### Searching among crystals of space group R3m for a crystal with a given Debye temperature

I search 11 crystals of space group R3m for a Debye temperature of 246 K, allowing 5 K. One candidate at a time, I compute the Debye temperature with PET-OMat-S in UPET 0.3.1.

Here is the volume per atom of each candidate as known from earlier calculations.

| candidate | volume per atom (Å³) |
|---|---|
| AlIn6Sb3As4 | 31.7 |
| Ga4In4Bi3SbAs4 | 31.1 |
| Co2Cu2Ag | 12.7 |
| Ga2In2Sb3As | 31.5 |
| HfFe2MoSb2 | 17.8 |
| AlIn3SbAs3 | 29.7 |
| In7AsP6 | 26.9 |
| ZrHf2N2 | 14.2 |
| In8SbAs2P5 | 28.4 |
| AlIn4As3P2 | 27.1 |
| InBSb2 | 26.0 |

Earlier results for crystals of space group R3m show that those with a larger volume per atom mostly have a lower Debye temperature. I use this to choose the next candidate. The first candidate is Ga2In2Sb3As. Its Debye temperature is 217 K. To bring the value up I need a smaller volume per atom, so I calculate In8SbAs2P5 (28.4 Å³) and find 247 K. This crystal is the answer, and I need no further candidates.